Calculations with PBE in VASP 6.6.1 are used to find the thickness of a film with (11-20) faces that brings the minimum direct gap of ZnCd3Te2Se2 (P3m1) to 1.25 eV within 0.05 eV. Only the following settings can be evaluated: 4.4, 6.7, 8.9 and 11.1 Å.

A first calculation at 8.9 Å yields 1.51 eV.

The value is too high, and one run alone does not indicate the direction of change. A second run at 11.1 Å gives 1.26 eV.

The result agrees with the target of 1.25 eV within the tolerance, so no further runs are needed.